Search among crystals of three elements for a given mean nearest-neighbour distance

The question is which of 15 crystals of three elements has a mean nearest-neighbour distance of 2.5754 Å, within 0.0300 Å. The mean nearest-neighbour distance is calculated with r2SCAN in the unnamed code, one candidate after the other. Candidates and their known mean atomic mass:

| candidate | structure | mean atomic mass (u) |
|---|---|---|
| RbGaTe2 | P6_3/mmc | 102.60 |
| ZrHfC2 | I4_1/amd | 73.43 |
| WMoN2 | P-6m2 | 76.95 |
| NiPdGe2 | Pmn2_1 | 77.59 |
| Lu2Zr2O7 | Fd-3m | 58.58 |
| WMoN | Imma | 97.93 |
| RuOsB4 | Pmm2 | 55.76 |
| Ta2InMo | Heusler | 143.17 |
| Hf3TaN4 | P4/mmm | 96.56 |
| Sr3Zr2O7 | I4/mmm | 46.44 |
| LaTaTe4 | Cmc2_1 | 138.38 |
| Zn2AlCu5 | I4/mmm | 59.43 |
| La3SnO | Pm-3m | 110.29 |
| BaPtS3 | P6_3/mmc | 85.72 |
| Nb4SiC3 | P6_3/mmc | 54.47 |

For crystals of three elements, earlier results link the two properties. Those with a higher mean atomic mass mostly have a larger mean nearest-neighbour distance. The next candidate is chosen on this basis.

1. First candidate: LaTaTe4. Result: 2.8367 Å.
2. The result is above the target. Next is La3SnO, whose mean atomic mass is lower, at 110.29 u. It gives 2.7398 Å.
3. A straight line through the last two results puts the target at a mean atomic mass of about 62.63 u. Among those left, Zn2AlCu5 comes nearest (59.43 u). It gives 2.5553 Å.

This is the crystal the search looked for.